# Searching among crystals of space group P3m1 for a chosen Fermi velocity

The task is to find, among 9 crystals of space group P3m1, one with a Fermi velocity of 9.4 ×10⁵ m/s, give or take 0.1 ×10⁵ m/s. Candidates are calculated one by one with PBE in GPAW 26.7.0. Before any of these values were calculated, the structures were relaxed using rev-vdW-DF2. Each candidate comes with a known mean atomic mass, listed here:

```
candidate  mean atomic mass (u)
TiPbSeC                      87
GaInBiN                     102
ZrPbAsN                      97
Ge2PbC                       91
Ge2SnC                       69
B2TeC                        40
GePbSeC                      93
SiGe2C                       46
GePbTeC                     105
```

For crystals of space group P3m1, past results indicate that the mean atomic mass and the Fermi velocity tend to rise together. A higher mean atomic mass therefore points to a higher Fermi velocity, which informs the next choice.

Beginning with ZrPbAsN, we obtain a Fermi velocity of 6.9 ×10⁵ m/s.

The last result is too low. Going to a higher mean atomic mass means GePbTeC, with 105 u, and its result is 12.2 ×10⁵ m/s.

A straight line through the last two points suggests a mean atomic mass near 101 u. Of those left, GaInBiN (102 u) comes closest, and yields 9.4 ×10⁵ m/s.

This is the crystal being sought, so the search ends here.